Which of 10 crystals that contain bromine has a density of 6.0 g/cm³, within 0.1 g/cm³? The density is calculated for one candidate at a time, with SevenNet-0 in SevenNet.

Each candidate's mean atomic mass is known in advance. It is given below.

| candidate | mean atomic mass (u) |
|---|---|
| Cs3PBr6 (Fm-3m) | 91 |
| K3PBr6 (Fm-3m) | 63 |
| TlPbBr3 (Pnma) | 130 |
| PbBrF (P4/nmm) | 102 |
| Ca2BrN (R-3m) | 44 |
| BaSbBr (Fmmm) | 113 |
| RbSnBr3 (cubic perovskite) | 89 |
| La4Sb2BrClF4 (Pmm2) | 83 |
| CsRb3Br2Cl2 (I4/mmm) | 78 |
| Mg8As4BrCl3 (R-3m) | 43 |

Earlier results for crystals that contain bromine help here. In these, the density is mostly higher when the mean atomic mass is higher.

1. K3PBr6 is calculated first. Its density is 2.8 g/cm³.
2. Below the target. The next candidate, TlPbBr3, has a higher mean atomic mass of 130 u. It gives 6.0 g/cm³.

This is the crystal we were looking for.